**Finding the pressure that gives Sr3ZrTi2O9 (P4/mmm) the wanted volume per atom**

Which pressure gives Sr3ZrTi2O9 (P4/mmm) a volume per atom of 12.42 Å³, within 0.03 Å³? Calculations with rigid-ion Morse in LAMMPS settle this. Only 0, 2, 4 and 8 GPa are available as settings for the runs.

Starting at 0 GPa, we obtain 12.94 Å³.

The current value is too high. Physics tells us that pressure lowers the volume per atom. On that basis we pick 4 GPa next and get 12.66 Å³.

A straight line through the last two runs reaches the target at about 7.4 GPa. The nearest available setting is 8 GPa, which gives 12.41 Å³.

We reach the target with 8 GPa, which gives 12.41 Å³.